The search covers 13 films that contain gallium, looking for one with an ionisation energy of 4.8 eV, within 0.1 eV. Each candidate is calculated separately with LDA in GPAW. The following table lists the band gap of the candidates, known from earlier calculations.

```
candidate,crystal structure,film,band gap (eV)
GaSb(110),zinc blende,8.6 Å,0.56
AlGaInAs3(11-20),P3m1,8.1 Å,1.02
Ga2AsP(11-20),R3m,7.8 Å,0.99
Ga2S3(110),Imm2,13.7 Å,2.14
AlGa2Sb3(11-20),P3m1,8.6 Å,0.58
Al2GaAsP2(11-20),P3m1,5.9 Å,0.34
Ga2O3(0001),R-3c,9.0 Å,2.89
Ga2BiAs(11-20),R3m,8.4 Å,0.54
GaInTe2(11-20),R-3m,4.2 Å,0.39
AlGaBiAs(11-20),R3m,12.6 Å,0.30
Ga3AlAs4(010),Cm,5.9 Å,0.80
GaTlSe2(100),I4/mcm,7.8 Å,0.73
Ga3Sb2As(100),I-4m2,8.4 Å,0.43
```

A pattern from earlier results for films that contain gallium helps here: those whose band gap is larger mostly have an ionisation energy that is higher.

The first candidate is Ga2BiAs(11-20), with an ionisation energy of 4.6 eV. The value falls short, which calls for a larger band gap. Next comes GaTlSe2(100), with 0.73 eV, and it yields 5.9 eV. A linear estimate from the last two results points to a band gap near 0.57 eV. The closest remaining candidate is GaSb(110), with 0.56 eV, and its result is 4.6 eV. The last two results, taken along a straight line, suggest a band gap of about 0.59 eV. Among the remaining candidates, AlGa2Sb3(11-20) with 0.58 eV lies closest. Its result is 4.8 eV. That is close enough to the target to end the search, after four runs, with this crystal.